### Finding the strain along [0001] under uniaxial stress that gives BaZrO2 (R3m) a chosen Fermi velocity

The aim here is a Fermi velocity of 1.811 ×10⁵ m/s for BaZrO2 (R3m), to within 0.005 ×10⁵ m/s, by adjusting the strain along [0001] under uniaxial stress. Each trial is a calculation with PBEsol in GPAW 26.7.0. Before these calculations, each structure was relaxed with another method, PBE. The calculations can only be carried out at a fixed set of settings, namely -3, -2, -1 and 0 %.

At 0 %, the starting point, the result is 1.761 ×10⁵ m/s. The first run already used a setting at one end of the available range, and its result came out too low. That leaves only settings on one side to try, so the next run uses −1 %. It gives 1.776 ×10⁵ m/s. A linear estimate from the last two runs puts the target near −3.3 %. The nearest setting we can use is −3 %, and it yields 1.853 ×10⁵ m/s. Drawing a straight line through the two most recent results points to about −1.9 %. We take the closest setting, −2 %, and get 1.810 ×10⁵ m/s. This result is within the tolerance, which brings the search to an end.